Finding the strain along [001] under uniaxial stress that gives ZnCdHg2Te4 (P-42m) a chosen volume per atom

The volume per atom of ZnCdHg2Te4 (P-42m) is to be brought to 34.87 Å³, within 0.01 Å³, by a suitable choice of strain along [001] under uniaxial stress. The calculations use CHGNet 0.3.0 in the chgnet package. For this question the available settings are 0, +1, +2 and +3 %. No other values can be computed.

At +3 %, the first run yields 34.98 Å³.

It is known that stretching a crystal usually gives it more volume. As the value obtained so far is too high, the search moves to +2 %, and the result there is 34.92 Å³.

A linear estimate from the last two results places the target near +1.2 %, so the next run is at +1 %, the closest setting. It gives 34.88 Å³.

The target, 34.87 Å³, is reached within the tolerance, so the search ends.